Which of 10 calcium-doped crystals that contain oxygen has a change in volume per atom of −1.238 %, within 0.200 %? The change in volume per atom is calculated with PET-OMat-S+D3(BJ) in UPET, one candidate at a time.

The table lists the distance to the site's neighbours of every candidate, as known from earlier calculations.

```
candidate,crystal structure,defect,mean distance to neighbours (Å)
Y2TaNbO8,C2,"Ca-doped, cell of 24 atoms",2.4235
ScIn3O6,R3,"Ca-doped, cell of 40 atoms",2.3077
Sr2NiTeO6,I4/m,"Ca-doped, cell of 30 atoms",2.6254
Sr2ZrHfO6,I4/m,"Ca-doped, cell of 30 atoms",2.6823
LaNbO4,C2/c,"Ca-doped, cell of 24 atoms",2.4785
BaSrTi2O6,Cm,"Ca-doped, cell of 40 atoms",2.8064
ZrO2,P2_1/c,"Ca-doped, cell of 24 atoms",2.3370
LaY2Sc3O9,Cm,"Ca-doped, cell of 30 atoms",2.4314
Ga2O3,C2/m,"Ca-doped, cell of 30 atoms",2.1482
KSbO3,R-3,"Ca-doped, cell of 40 atoms",2.5869
```

For calcium-doped crystals that contain oxygen, earlier results link a larger distance to the site's neighbours mostly to a smaller change in volume per atom. The next candidate is picked accordingly.

Start with Ca-doped Y2TaNbO8: 1.146 %. Above the target, so a larger distance to the site's neighbours is needed: Ca-doped Sr2ZrHfO6, at 2.6823 Å, gives −0.921 %. The result is too high. Ca-doped BaSrTi2O6, with the larger distance to the site's neighbours of 2.8064 Å, follows and gives −1.274 %. So this crystal is the one sought.